## Finding a target ionisation energy among films with (001) faces that contain oxygen

This entry follows a search among 8 films with (001) faces that contain oxygen for an ionisation energy of 6.8 eV, to within 0.1 eV. Each candidate was calculated in turn with RPBE in SIESTA 5.4.2. Structures were relaxed with PBE first, and the properties were then calculated on those fixed structures with a different method.

Earlier calculations give the following values of band gap for the candidates.

```
candidate	crystal structure	film	band gap (eV)
ScTaO4(001)	P2/c	7.7 Å	3.00
MoPbO4(001)	I4_1/a	9.2 Å	2.66
SrZrO3(001)	Pnma	11.7 Å	3.73
HfO2(001)	P2_1/c	5.2 Å	4.36
ScAlO3(001)	C2/m	6.4 Å	3.89
HfSiO4(001)	I4_1/a	5.3 Å	4.46
Ag2CO3(001)	P2_1/m	10.0 Å	1.18
MgTi2O5(001)	Cmcm	15.2 Å	2.14
```

Among films with (001) faces that contain oxygen, a larger band gap has mostly gone with a higher ionisation energy in earlier results, and the search uses this.

The search begins with ScTaO4(001), which gives 6.2 eV. Since the value is too low, the next candidate should have a larger band gap. That is ScAlO3(001), at 3.89 eV, and it yields 6.0 eV. Here ScAlO3(001) moved the result away from the target, against expectation from the rule of thumb. The band gap alone does not settle it, and we go on. Since the value is too low, the next candidate should have a larger band gap. That is HfSiO4(001), at 4.46 eV, and it yields 7.1 eV. A straight line through the last two results puts the target at a band gap of about 4.30 eV. Of the crystals left, HfO2(001) comes nearest (4.36 eV), and it gives 6.8 eV. This crystal is the one we were looking for, so the search stops here.